Finding the pressure that sets the band gap of SiO2 (rutile)

We ask at which pressure the band gap of SiO2 (rutile) reaches 5.584 eV, within 0.020 eV. PBEsol calculations in VASP answer this. Calculations are available only at 0, 2.5, 5 and 7.5 GPa.

Run one uses 7.5 GPa and gives 5.704 eV.

The search began at an end of the available settings. That result exceeds the target. The next candidate is 5 GPa, on the only side left. It yields 5.578 eV.

The tolerance is met, and the search ends here.

Interpolated, the setting for exactly 5.584 eV is about 5.12 GPa.